At which biaxial strain in the (001) plane does HfSnO4 (Cmmm) reach a maximum zone-centre phonon frequency without LO shift of 739.04 cm⁻¹, within 3.00 cm⁻¹? We answer that by running LDA calculations in the unnamed code. We can only run it at 0, +1, +2 and +3 %, so those are the settings to pick from.

First try: 0 %, which gives 775.44 cm⁻¹. Here the first run already used the outermost setting and landed too high. With only one side left to try, we take +1 %, and the result is 757.85 cm⁻¹. The linear estimate from the last two runs puts the target at about +2.1 %. At +2 %, the nearest option, we get 740.21 cm⁻¹. This is close enough to 739.04 cm⁻¹, within the tolerance, so the search is done after three runs.